We search 13 crystals that contain lithium for an elastic constant C11 of 80.50 GPa, within 8.00 GPa, calculating one candidate at a time with PET-OMat-S in UPET 0.3.1.

Earlier calculations give the volume per atom for every candidate, as shown in the following table.

| candidate | structure | volume per atom (Å³) |
|---|---|---|
| Li4AsCl | R-3m | 19.641 |
| LiYTe2 | R-3m | 28.837 |
| Li2CrTe2 | P-4m2 | 26.607 |
| NaLi2HfCuSe4 | P-42m | 26.525 |
| Li2Pb | cubic Laves | 21.309 |
| CaLiGa | P-6m2 | 23.533 |
| LiAu2H6 | P321 | 9.428 |
| Li2FeCoAs2 | P-4m2 | 14.508 |
| LiCo3C | Pm-3m | 10.274 |
| Li2NiCuO4 | I-4m2 | 8.655 |
| LiSnTeSe | R3m | 25.393 |
| LiBePS4 | I-4 | 19.493 |
| Li2Cu2WS4 | I-42m | 18.430 |

For crystals that contain lithium, earlier results indicate that the elastic constant C11 is mostly lower where the volume per atom is larger. The choice of candidates follows this.

The search begins with LiCo3C. Its elastic constant C11 is 354.33 GPa. This lies above the target. With its larger volume per atom of 28.837 Å³, LiYTe2 is calculated next and gives 67.32 GPa. Joining the last two results by a straight line gives about 27.985 Å³ as the volume per atom for the target. Li2CrTe2, with 26.607 Å³, is nearest among those left and gives 37.10 GPa. Contrary to the rule of thumb, Li2CrTe2 lies further from the target. The volume per atom alone does not decide the result, and the search goes on. Being below the target, this calls for a smaller volume per atom. CaLiGa, at 23.533 Å³, gives 52.67 GPa. A straight line through the last two results puts the target at a volume per atom of about 18.038 Å³. Of the remaining candidates, Li2Cu2WS4 comes nearest (18.430 Å³) and gives 73.45 GPa. The crystal matches the target value 80.50 GPa within the tolerance, which ends the search.